**Searching films that contain zinc for a chosen ionisation energy**

Using revPBE in GPAW, we calculate the ionisation energy of 10 films that contain zinc one at a time until one reaches 6.01 eV, within 0.05 eV. The crystal structures entering these calculations had been relaxed with PBEsol in a prior step.

As a starting point, the following table gives the band gap of each candidate, taken from earlier calculations.

```
candidate         crystal structure                    film  band gap (eV)
MgZnO2(11-20)                  P3m1                   4.9 Å          2.328
MgZnHgS3(11-20)                P3m1                   6.0 Å          2.090
CdZnS2(11-20)                  P3m1                   5.9 Å          2.434
ZnSe(110)                         –  8 Å, Se at the surface          2.051
ZnHgSe2(11-20)                 P3m1                   4.1 Å          2.251
Mg2ZnS3(11-20)                P-3m1                   9.1 Å          1.163
MgZn2CdS4(11-20)               P3m1                   7.8 Å          2.603
Zn4SeS3(11-20)                 P3m1                   7.7 Å          2.669
ZnHgS2(11-20)                  P3m1                   7.9 Å          1.691
Zn2TeSe(110)                      –  8 Å, Te at the surface          1.807
```

Earlier results give a useful pointer here: among films that contain zinc, those with a larger band gap tend, in most cases, to have a higher ionisation energy as well. The search starts with Mg2ZnS3(11-20), whose ionisation energy is found to be 4.90 eV. As the value is too low, the next candidate should have a larger band gap. For MgZnO2(11-20), with 2.328 eV, the calculation gives 5.58 eV. Being below the target, this result leads us to Zn4SeS3(11-20), which has a larger band gap of 2.669 eV. The calculation returns 6.00 eV. This crystal is therefore the one being looked for, and the search stops.